Search for TiCo6SiGe5 (P6mm): at what pressure is the lattice parameter c equal to 7.7129 Å, within 0.0060 Å? Each run is a PET-OMat-S calculation in UPET. Runs are available only at 0, 5, 10 and 15 GPa.

Starting at 10 GPa gives 7.6253 Å.

Current value: too low. It is known that pressure usually shortens the lattice parameters. That points to 5 GPa, which gives 7.6681 Å.

A linear estimate from the last two runs puts the target at about -0.2 GPa. The next run is at 0 GPa, the nearest setting. Result: 7.7160 Å.

This is within the tolerance. The search ends.